# Which value of the thickness of a film with (100) faces brings TiO2 (P4_2/mnm) to the wanted ionisation energy

I wanted to find the thickness of a film with (100) faces at which TiO2 (P4_2/mnm) has an ionisation energy of 9.070 eV (tolerance 0.020 eV), so I ran VASP with HSE06 at several settings. Before these calculations I had relaxed the crystal structures with PBEsol. Runs are possible only at 4.6, 6.9, 9.2 and 11.5 Å.

Starting at 6.9 Å, I got a value of 8.871 eV. This was too low. To see which way the value moves, I ran 11.5 Å as well and got 8.665 eV. The last step went the wrong way, so I tried 4.6 Å on the other side. It gave 9.082 eV. Close enough to the target, so I stopped here.